Calculations with PET-OMat-S in UPET 0.3.1 were run to find the biaxial strain in the (001) plane that brought the density of K2PdF4 (I4/mmm) to 3.519 g/cm³ within 0.007 g/cm³. The calculations could be set up at -3, -2, -1 and 0 % and at no other settings.

The search started at 0 %, which gave 3.479 g/cm³. Because stretching a crystal usually lowers its density, and because the value so far was too low, the search continued with -1 %. This run gave 3.523 g/cm³. The result met the target of 3.519 g/cm³ within the tolerance, so no further runs were made. By interpolating between the runs, 3.519 g/cm³ itself corresponded to roughly -0.91 %.